The target is a lattice parameter a of 5.640 Å for PtSi (Pnma), within 0.004 Å, and the variable to adjust is the share of Si replaced by Al. Each run was a calculation with PET-MAD-S 1.6 in UPET. Only a fixed set of settings was available for the calculations, namely 0, 6.25, 12.5 and 25 %, so the answer has to be one of these.

At 6.25 %, the first calculation gives 5.697 Å.

The result is too high, and a second point is needed to know which way to go. At 0 % the value is 5.721 Å.

A straight line through the last two runs reaches the target at about 21.1 %. The nearest available setting is 25 %, which gives 5.641 Å.

This is close enough to 5.640 Å to meet the tolerance, and so the search ended.

The table below lists all of the runs described above, in the order in which they were carried out.

\begin{tabular}{lr}
\hline
share replaced (\%) & a (Å) \\
\hline
6.25 & 5.697 \\
0 & 5.721 \\
25 & 5.641 \\
\hline
\end{tabular}